In this exercise, the biaxial strain in the (0001) plane is varied until the minimum direct gap of Ba2CuClO2 (R-3m) lies within 0.01 eV of 2.30 eV. The minimum direct gap is calculated with PBE in GPAW 26.7.0. Before these calculations, the structures had been relaxed with another method, PBEsol. You may choose from -2, -1, 0, +1 and +2 %, and no other settings are possible.

A first calculation at 0 % yields 2.35 eV. This is too high, and a single run does not show which way to go, so a second run is made at -2 %. It gives 2.45 eV. From a linear estimate based on the last two runs, the target lies near +1.0 %. The closest setting we can use is +1 %, giving 2.30 eV. This result lies within the tolerance, and the search ends here.